Target: an ionisation energy of 5.69 eV, within 0.08 eV. Candidates: 12 single layers. Method: HSE06 in VASP, one crystal per run. The structures used here were first relaxed with PBE. The tabulated values were then calculated on those fixed structures.

From earlier calculations, the band gap of each candidate is already known:

| candidate | band gap (eV) |
|---|---|
| MnF2 | 4.90 |
| CuAuBr2O4 | 1.56 |
| Zr3TiS8 | 1.54 |
| GaN | 3.44 |
| InBi3Te3Se3 | 1.35 |
| PtS2 | 2.64 |
| LiScCl4 | 4.65 |
| MgI2 | 4.61 |
| Zr3SnS8 | 0.89 |
| PbBi2Te4 | 1.44 |
| Bi2Sb2Te3SeS2 | 1.00 |
| ZrHfSnSe6 | 0.77 |

We rely on a trend seen earlier for single layers: where the band gap is larger, the ionisation energy is mostly higher as well. This helps decide which candidate comes next. First up is MnF2, with a calculated ionisation energy of 7.82 eV. Since the value is too high, the next choice is Bi2Sb2Te3SeS2, whose band gap of 1.00 eV is smaller. It yields 5.67 eV. This crystal meets the target of 5.69 eV within the tolerance, so it is the one we were looking for, found after two runs.